# The minimum direct gap of crystals that contain silicon and the choice of a crystal

Calculations with PBE in GPAW, one candidate at a time, are to find which of 15 crystals that contain silicon has a minimum direct gap of 5.793 eV within 0.200 eV. The calculations start from structures relaxed earlier with PBEsol.

The candidates and their known mean atomic mass are these:

| candidate | structure | mean atomic mass (u) |
|---|---|---|
| Zn4SiGeO8 | I-4 | 35 |
| Si3CO8 | C2 | 19 |
| ZrSiO4 | P2 | 31 |
| Si11Ge | P3m1 | 32 |
| LuYSi2O7 | C2 | 39 |
| Si3Ge3N8 | P-6 | 30 |
| SiO2 | Pnma | 20 |
| ZnCu2SiTe4 | I-4 | 91 |
| Zn4Si2GeSnN8 | P1 | 39 |
| Si2Ge | C2/m | 43 |
| Si5GeN8 | I-4 | 23 |
| Zn3CdSiSnO8 | R3m | 42 |
| Si3Ge3N8 | Pm | 30 |
| HfSiGeN4 | Cm | 48 |
| Si3GeO8 | P-4 | 24 |

For crystals that contain silicon, earlier results show that a higher mean atomic mass mostly goes with a smaller minimum direct gap, and this guides the choice.

For Si2Ge, the first candidate, the minimum direct gap comes out as 1.143 eV. The result is too low, which points to a lower mean atomic mass. The next candidate is therefore Si3CO8, with a mean atomic mass of 19 u, and it gives 5.965 eV. With this value inside the tolerance, the search is complete after two runs.